The aim is to find the pressure at which the mean nearest-neighbour distance of Hf2SnO6 (P-3m1) reaches 2.157 Å, within 0.001 Å. This is determined from PBEsol calculations in VASP. Results can be obtained for 0, 2.5, 5, 7.5 and 10 GPa, and for no setting in between or beyond.

The initial run is at 0 GPa. It gives 2.172 Å.

The next run uses 2.5 GPa and gives 2.166 Å. It was chosen because the value so far is too high and pressure usually brings the atoms closer together.

The previous step did not go far enough, so 7.5 GPa is tried next, with the result 2.153 Å.

A straight line through the last two runs reaches the target at about 6.0 GPa. The nearest available setting is 5 GPa, which gives 2.159 Å.

The target of 2.157 Å lies between the results for the neighbouring settings 5 GPa and 7.5 GPa. Neither result is within the tolerance, so the search ends without a match. The closest is 5 GPa at 2.159 Å, and linear interpolation places the target near 5.8 GPa.